To find the strain along [110] under uniaxial stress that brings the volume per atom of TiRu (CsCl type) to 14.48 Å³ (within 0.01 Å³), a series of PET-OMat-S calculations was run in UPET 0.3.1. Runs are available only at -2.4, -1.2, 0, +1.2 and +2.4 %.

A first calculation at 0 % returns 14.62 Å³.
Current result: too high. It is known that stretching a crystal usually gives it more volume. That points to -1.2 %, which gives 14.55 Å³.
The next setting comes from a straight line through the last two runs, which hits the target at roughly -2.4 %. Nearest available is -2.4 %, with 14.48 Å³.
That is within tolerance of the target, so the search stops here.